Which of 9 crystals of space group P2/m that contain oxygen has a band gap of 1.836 eV, within 0.080 eV? We calculate the band gap for one candidate at a time, using RPBE in GPAW. Before these calculations, the structures had been relaxed with a different method, PBEsol.

The mean atomic mass of each candidate is already known. It is listed below.

| candidate | mean atomic mass (u) |
|---|---|
| WSiGe4O8 | 45 |
| Si3SnO8 | 28 |
| ZrWGe4O8 | 50 |
| ZrSi3O8 | 25 |
| CrWMoO9 | 40 |
| ReWMoO9 | 51 |
| HfSi3O8 | 33 |
| WGe4SnO8 | 52 |
| TiSi3O8 | 22 |

I used a trend from earlier results for crystals of space group P2/m that contain oxygen. In these, a higher mean atomic mass mostly comes with a smaller band gap.

The search begins with WGe4SnO8. Its band gap is 0.000 eV. Since the result is too low, we look for a lower mean atomic mass. HfSi3O8 has 33 u. Its result is 1.944 eV. This is too high. So we pick a crystal with a higher mean atomic mass: CrWMoO9, with 40 u. It gives 0.000 eV. At this point no candidate is left to try in the expected range. The search rule and the earlier results put the mean atomic mass of the wanted crystal between 33 u and 40 u. The closest we found was HfSi3O8, at 1.944 eV. The search ends without a crystal that fits.